Question: at which biaxial strain in its plane does the film height of Ga2BiSbTe6 (single layer) reach 8.58 Å, within 0.02 Å? Calculations with PBE in VASP 6.6.1 are used to answer it. Runs are possible only at the following settings: 0, +1.5, +3 and +6 %.

Run 1 is made at +1.5 %. Result: 8.68 Å. Since the value is too high and its dependence on the setting is not yet known, a second run is made at 0 %. It gives 8.81 Å. By a linear estimate through the last two points, the target lies at about +2.7 %. The next run uses +3 % and yields 8.58 Å. This is within the tolerance of the target, and the search stops after three runs.

The following table records each run in the sequence in which it was performed.

```
strain (%)	height (Å)
1.5	8.68
0	8.81
3	8.58
```